Which of 9 crystals of space group P-4m2 has an elastic constant C11 of 311.64 GPa, within 5.00 GPa? I calculated the elastic constant C11 with PET-OMat-S in UPET, one candidate at a time.

Earlier calculations give the volume per atom of all candidates, as listed below.

| candidate | volume per atom (Å³) |
|---|---|
| Li2FeCoP2 | 13.163 |
| Y3V3Tl2C2 | 18.923 |
| Y2AgAuSb4 | 24.461 |
| Zn3CdSe4 | 25.092 |
| Mg3CdO4 | 13.346 |
| Pb3C | 28.587 |
| CsNaSnN2 | 22.632 |
| Gd2O3 | 16.608 |
| ScGa5N6 | 12.231 |

I relied on a trend seen in earlier results for crystals of space group P-4m2: where the volume per atom is larger, the elastic constant C11 mostly falls.

I started with Li2FeCoP2, which gives 191.07 GPa.

Too low, so I looked for a smaller volume per atom and took ScGa5N6 (12.231 Å³). The result is 310.99 GPa.

I therefore take this crystal as the answer to the search, after two runs in total.